Adjustment of share of Si replaced by Bi to reach a set distance to the site's neighbours for Ti2NiPtSi4 (Pm)

Calculations with PBE in Quantum ESPRESSO 7.5 were used to find at which share of Si replaced by Bi the distance to the site's neighbours of Ti2NiPtSi4 (Pm) came to 2.8694 Å, within 0.0100 Å. At no setting other than 0, 6.25, 12.5 and 25 % was a run possible.

Starting at 25 %, the calculation returned 2.9424 Å.

The value from the first run was too high, and that run had already used a setting at the limit of the range. This left settings on one side only. The run with 6.25 % gave 2.8446 Å.

A linear estimate from the last two runs gave about 11.0 %, and the calculation was therefore made at 12.5 %, the nearest setting, yielding 2.8691 Å.

The target of 2.8694 Å was thereby met within the tolerance, and the search ended after three runs.